The goal is a degree of spin polarisation near the Fermi level of 39.31 %, within 2.00 %. The candidates are 9 crystals that contain tellurium. We calculate them one after the other with rVV10, using VASP. For each candidate, the volume per atom is known from earlier work. Here are the values.

| candidate | structure | volume per atom (Å³) |
|---|---|---|
| ReWTe2Se2 | P3m1 | 24.226 |
| ReTeSe | P-3m1 | 24.402 |
| TaFeTe2Se2 | P-6m2 | 23.867 |
| NbFeTe2Se2 | P-6m2 | 24.032 |
| ZrVTe2S2 | P-6m2 | 23.049 |
| TiTeS | P-6m2 | 23.455 |
| V2Ge2Te5 | P-3m1 | 27.305 |
| Re2TeS3 | P3m1 | 20.276 |
| TiHgSnTe4 | R3m | 31.303 |

This rule holds for crystals that contain tellurium in earlier results: if the volume per atom is larger, the degree of spin polarisation near the Fermi level is mostly higher too. It guides the search. We start with V2Ge2Te5. Its degree of spin polarisation near the Fermi level comes out as 94.83 %. The result is too high, so we go to a smaller volume per atom. The next candidate is Re2TeS3 (volume per atom 20.276 Å³). We get 8.32 %. The linear estimate for the volume per atom is about 22.794 Å³. No crystal left matches it exactly. ZrVTe2S2 comes closest with 23.049 Å³ and gives 30.62 %. A straight line through the last two results puts the target at a volume per atom of about 24.130 Å³. Of the crystals left, ReWTe2Se2 comes nearest, with 24.226 Å³. It gives 39.32 %. This matches the target of 39.31 %. The search ends here.